**Identification of a crystal with a prescribed surface energy among films with (010) faces**

Calculations with MACE-MPA-0+D3(BJ) in MACE are performed on one candidate at a time to find which of 12 films with (010) faces has a surface energy of 1.17 J/m², within 0.04 J/m².

As a starting point, the mean nearest-neighbour distance of each candidate, as determined in earlier calculations, is shown below.

| candidate | crystal structure | film | mean nearest-neighbour distance (Å) |
|---|---|---|---|
| Al4GaSb5(010) | Imm2 | 10.9 Å | 2.6381 |
| Al2In2PN3(010) | Cm | 7.0 Å | 1.9679 |
| YScInN3(010) | Imm2 | 9.4 Å | 2.2677 |
| BiSI(010) | Pnma | 4.2 Å | 2.7800 |
| Al2GaP3(010) | Imm2 | 17.4 Å | 2.3422 |
| TaNO(010) | P2_1/c | 7.6 Å | 1.9586 |
| LiInSe2(010) | Pna2_1 | 4.3 Å | 2.5058 |
| ZrHfO4(010) | P2_1/m | 3.6 Å | 2.0034 |
| MgZn2O3(010) | Imm2 | 19.4 Å | 1.9592 |
| BiSbO4(010) | Cmmm | 11.2 Å | 2.0656 |
| BaSr4O5(010) | Immm | 7.8 Å | 2.5542 |
| Cd4Te2SeS(010) | Cm | 6.6 Å | 2.6174 |

Among films with (010) faces, a larger mean nearest-neighbour distance has been found in earlier results to go mostly with a lower surface energy, and the selection was guided accordingly.

The first crystal examined is BiSbO4(010), and its surface energy is 0.64 J/m².

This result is too low, so a crystal with a smaller mean nearest-neighbour distance is taken next: TaNO(010), with a mean nearest-neighbour distance of 1.9586 Å. It gives 3.12 J/m².

Linear estimation based on the previous two results points to a mean nearest-neighbour distance of about 2.0427 Å. Accordingly, ZrHfO4(010), with 2.0034 Å, is calculated next, giving 1.16 J/m².

This crystal is therefore the one that was sought, and the search was concluded after three runs.